### Searching crystals that contain sulfur for the desired band gap

Which of 11 crystals that contain sulfur has a band gap of 4.0 eV, within 0.1 eV? The candidates were calculated one at a time with PBE0 in the unnamed code to answer this. Each candidate's mean atomic mass, available before the search, appears in the table below.

| candidate | mean atomic mass (u) |
|---|---|
| Li2S (antifluorite) | 15 |
| KCSN (Pbcm) | 24 |
| SnS2 (CdI2 type) | 61 |
| CaS (rock salt) | 36 |
| WS2 (R3m) | 83 |
| MgS (zinc blende) | 28 |
| CuInS2 (chalcopyrite) | 61 |
| CdS (rock salt) | 72 |
| CdS (wurtzite) | 72 |
| Mg2SO (P3m1) | 24 |
| TiS2 (CdI2 type) | 37 |

Earlier results for crystals that contain sulfur show that those with a higher mean atomic mass mostly have a smaller band gap, and this guided the choice of candidates.

1. The first calculation, for WS2, gives a band gap of 2.2 eV.
2. The value is too low, which points to a crystal with a lower mean atomic mass, and SnS2, whose mean atomic mass is 61 u, yields 3.1 eV.
3. The two most recent results, joined by a straight line, point to a mean atomic mass near 39 u, and TiS2, with 37 u the closest of those left, gives 1.2 eV.
4. Contrary to the rule of thumb, TiS2 takes the value further from the target, which shows that the mean atomic mass does not decide everything, and the search continues. Being too low, the result leads to Li2S, a candidate with a lower mean atomic mass of 15 u. Its calculation gives 5.0 eV.
5. Being too high, the result leads to CaS, a candidate with a higher mean atomic mass of 36 u. Its calculation gives 4.1 eV.

This crystal meets the target within the tolerance and ends the search.